The aim was to identify the biaxial strain in the (0001) plane at which TaNbS4 (P-3m1) has an in-plane stress of -2.59 GPa, within 0.50 GPa. To this end, r2SCAN+D3(BJ) calculations were carried out with VASP 6.6.1. No runs are possible at settings other than -2, -1, +1 and +2 %.

A first run at +1 % gave 2.61 GPa. The value obtained so far was too high. Since more stretching needs more tensile stress, the search moved to -1 %, which gave -2.83 GPa. The target of -2.59 GPa is thus met within the tolerance, and the search was concluded after two runs. Exactly -2.59 GPa would be reached at approximately -0.91 %, as estimated by interpolation between the runs.